The question here is at which share of Pt replaced by Pd the mean nearest-neighbour distance of Pt2SiGe (Pmc2_1) reaches 2.449 Å, within 0.002 Å, and we answer it with PBE calculations in the unnamed plane-wave code. Runs are only possible at the following settings: 0, 25, 50, 75 and 100 %.

A first run at 75 % comes out at 2.475 Å. This is too high, and a single run does not tell us which way to go, so a second run is made at 25 %. It gives 2.455 Å. The linear estimate from the last two runs is about 10 %. The closest setting we can use is 0 %, which yields 2.449 Å. That is close enough to the target of 2.449 Å, and no further runs are needed.